We look for the strain along [0001] under uniaxial stress that gives GaCuO2 (R-3m) a volume per atom of 11.09 Å³, within 0.01 Å³. Each run is a PBEsol calculation in VASP. The available settings are 0, +1.2, +2.4 and +3.6 %. No other values can be used.

Run 1 is at 0 %. We get 10.94 Å³. The value so far is too low. Since stretching a crystal usually gives it more volume, we move to +1.2 %. It gives 10.99 Å³.

A straight line through the last two runs reaches the target at about +3.6 %. The nearest available setting is +3.6 %. It gives 11.11 Å³. Between +1.2 % and +3.6 % the target must be crossed. So the next run is at +2.4 %. This gives 11.05 Å³. The search ends without a match. The results for +2.4 % and +3.6 % enclose 11.09 Å³, but both miss the tolerance. We report +3.6 %, which gives 11.11 Å³. A straight line between the two points gives roughly +3.2 %.